Runs with PET-OMAD-S in UPET were made to find the strain along [11-20] under uniaxial stress at which SiGe (wurtzite) had a maximum zone-centre phonon frequency without LO shift of 397.64 cm⁻¹, within 0.40 cm⁻¹. Calculations could be carried out only at -1.2, 0, +1.2 and +2.4 %.

The first run, at 0 %, gave 400.20 cm⁻¹. The result was too high. With only one point, the direction was unknown, so +2.4 % was tried next, and it gave 395.00 cm⁻¹. The last two runs, joined by a straight line, pointed to about +1.2 %. At +1.2 %, the closest available setting, the result was 397.60 cm⁻¹. This value was accepted as within the tolerance, which ended the search.